Among 10 crystals of space group F-43m, which has a volume per atom of 14.0 Å³, within 0.5 Å³? We calculate the volume per atom for one candidate after another with MACE-MPA-0 in MACE.

Known values of the mean atomic mass for the candidates are as follows.

```json
[
  {"candidate": "CaLiIn2", "mean atomic mass (u)": 69.2},
  {"candidate": "CaNdMg4", "mean atomic mass (u)": 46.9},
  {"candidate": "SrCaFeBiO6", "mean atomic mass (u)": 48.9},
  {"candidate": "Y4MgZnS8", "mean atomic mass (u)": 50.1},
  {"candidate": "ZnCdNi4O8", "mean atomic mass (u)": 38.6},
  {"candidate": "CuRu2P2I2", "mean atomic mass (u)": 83.1},
  {"candidate": "KBaHfNbO6", "mean atomic mass (u)": 54.4},
  {"candidate": "LiLaHfTiO6", "mean atomic mass (u)": 46.8},
  {"candidate": "PrInPt4", "mean atomic mass (u)": 172.7},
  {"candidate": "SrCaZrTiO6", "mean atomic mass (u)": 36.3}
]
```

For crystals of space group F-43m, earlier results indicate that the volume per atom is mostly larger where the mean atomic mass is higher. The choice of candidates follows this trend.

For SrCaZrTiO6, the first candidate, the calculation gives 13.2 Å³.

The result falls short of the target. We therefore choose ZnCdNi4O8, whose mean atomic mass is higher (38.6 u), and obtain 10.8 Å³.

Contrary to the expected trend, ZnCdNi4O8 lies further from the target. The mean atomic mass alone does not decide the outcome, and we proceed. A candidate with a higher mean atomic mass should bring the value up. The next one is KBaHfNbO6, whose mean atomic mass is 54.4 u, and it gives 14.1 Å³.

The result meets the target of 14.0 Å³, so this is the crystal that was looked for.